The question addressed here is at which strain along [11-20] under uniaxial stress the uniaxial stress of CrNiTe2 (P-3m1) comes to 2.202 GPa, allowing a deviation of 0.300 GPa. Calculations with PBEsol, run in VASP, are used to answer it. Because runs are possible only at -3, -1.5, +1.5 and +3 %, any setting outside this list lies beyond what the data set can address.

Starting at -1.5 %, the value obtained is -1.299 GPa. The result up to here was too low. Given that more stretching needs more tensile stress, the appropriate next setting was +1.5 %, and it gave 1.232 GPa. According to a linear estimate based on the last two runs, the target is reached at about +2.6 %. The nearest available setting is +3 %, where the result is 2.370 GPa. That result lies close enough to the target of 2.202 GPa, and no further runs were needed.

All of the runs discussed so far are collected in the following table, in the order in which they were made.

```
strain (%)  uniaxial stress (GPa)
-1.5                       -1.299
1.5                         1.232
3                           2.370
```